The question here is which of 11 crystals of three elements reaches a volume per atom of 20.922 Å³, within 0.400 Å³. Candidates are calculated one after the other with r2SCAN, using the unnamed plane-wave code.

For every candidate, the mean atomic mass is already known. It is given in the following table.

| candidate | structure | mean atomic mass (u) |
|---|---|---|
| Co2Sn3Pb | Fmm2 | 113.53 |
| CuAgSn2 | P-3m1 | 102.21 |
| TiAl2Ag | P-6m2 | 52.43 |
| AlGa4N5 | I-4m2 | 37.59 |
| GeSn3O8 | C2/m | 46.40 |
| ZnHgSe2 | Pna2_1 | 105.98 |
| SiPb6O8 | F-43m | 93.29 |
| Ga5As2P3 | R3m | 59.14 |
| TaAl3Ni2 | P4/mmm | 63.21 |
| Mn2NiO3 | P-3m1 | 36.09 |
| Ag2SiPb | P6_3/mmc | 112.76 |

For crystals of three elements, the mean atomic mass and the volume per atom have mostly risen together in earlier results. Those with a higher mean atomic mass tend to have a larger volume per atom, and this guides the choice.

GeSn3O8 is calculated first, with a result of 11.351 Å³. That is below the target. The next candidate therefore has a higher mean atomic mass: ZnHgSe2, at 105.98 u, which gives 25.868 Å³. A linear estimate from the last two results places the target near a mean atomic mass of 85.68 u. The closest remaining candidate is SiPb6O8, at 93.29 u. It gives 20.102 Å³. By a linear estimate from the last two results, the target corresponds to a mean atomic mass near 95.09 u. The closest remaining candidate is CuAgSn2 (102.21 u), which yields 20.850 Å³. This crystal meets the target of 20.922 Å³, which ends the search.